The task: find the pressure at which ZrB2 (P6/mmm) has a c-axis phonon-limited resistivity at 300 K of 5.7 μΩ cm, to within 0.1 μΩ cm. Each run is an r2SCAN calculation in the unnamed plane-wave code. Only the settings 0, 2.5, 5 and 10 GPa are available for runs.

A first run at 0 GPa gives 5.9 μΩ cm. The first result, taken at an end of the range, was too high. That leaves settings on one side only, so we go on with 5 GPa, which yields 5.5 μΩ cm.

A linear estimate from the last two runs points to about 2.5 GPa, so we run at 2.5 GPa, the closest setting, and get 5.7 μΩ cm. This is within the tolerance, so the search stops here.